Our task is to locate the biaxial strain in the (010) plane that brings the volume per atom of TaVO5 (Pmn2_1) to 13.52 Å³, within 0.01 Å³, by means of PBE calculations in the unnamed code. The admissible settings for a run are -0.8, 0, +0.8 and +1.6 %. No other values can be treated.

The calculation at −0.8 %, our starting point, gives 13.23 Å³. As the value found so far is too low and stretching a crystal usually gives it more volume, the search continues with +0.8 %. The result at this setting is 13.43 Å³. A straight line through the last two runs reaches the target at about +1.52 %. The nearest available setting is +1.6 %, which gives 13.53 Å³. The target of 13.52 Å³ is reached at +1.6 %, where the value is 13.53 Å³. The search took three runs in total.

For reference, the table below lists every run described above, in the order in which it was made.

```
strain (%)  volume per atom (Å³)
−0.8                       13.23
0.8                        13.43
1.6                        13.53
```